Selecting one of the crystals that contain zirconium by its density

Out of 12 crystals that contain zirconium, I want one whose density comes to 6.9 g/cm³ within 0.2 g/cm³. The calculations use LDA in VASP, and I do them for one candidate at a time. For each candidate I already have the mean atomic mass:

```
candidate    structure  mean atomic mass (u)
ZrTiGe2           Pmma                    71
ZrHf2CN2         P-3m1                    81
Ba2ZrSnO6       P4/mmm                    58
ScZrRu2         P4/mmm                    85
ZrTa2Fe         P4/mmm                   127
ZrS2            P2_1/c                    52
ZrN        zinc blende                    53
ZrRuPb2O6       P4/mmm                    70
ZrTaNb2N4         P3m1                    64
ZrTi2O            Cmmm                    51
Zr4As5P3            Pm                    69
Sr2ZrSnO6        Fm-3m                    48
```

My choice follows a trend from earlier results for crystals that contain zirconium: a higher mean atomic mass mostly means a higher density. For ZrRuPb2O6, the first candidate, I get 9.1 g/cm³. Since the result is above the target, I picked a crystal with a lower mean atomic mass: ZrS2, at 52 u. It gives 4.4 g/cm³. Linear estimate from the last two results: a mean atomic mass of about 62 u. Nearest remaining candidate: ZrTaNb2N4, with 64 u. Result: 10.1 g/cm³. From the last two runs, a straight line reaches the target at a mean atomic mass of about 57 u. I took Ba2ZrSnO6 (58 u), the nearest one left, and got 6.8 g/cm³. This is the crystal I was looking for, so the search ends here.